For TiSi2 (Fddd) we set out to find the pressure at which its Poisson's ratio reaches 0.209, within 0.002, by calculation with PBEsol in VASP. Our runs are restricted to 0, 4, 8 and 12 GPa, which means any answer must come from among these points.

The first run, at 4 GPa, gave 0.200. That was lower than wanted, but one run could not show which way to go, so we probed at 8 GPa as well and found 0.210. This lies within the tolerance, so the search ended here after two runs.